For AlGa3As2P2 (Cm), the ionisation energy depends on the thickness of a film with (010) faces. Runs with PBE in VASP find the thickness of a film with (010) faces that gives 5.52 eV, within 0.02 eV. The available settings are 4, 6, 8 and 9.9 Å. No other setting can be run.

Run 1 is at 6 Å. It gives 5.28 eV. The value is too low. One run does not show the direction. A second run at 9.9 Å gives 5.20 eV. Wrong direction. Next run on the other side, at 4 Å: 5.51 eV. This is within the tolerance. The search ends.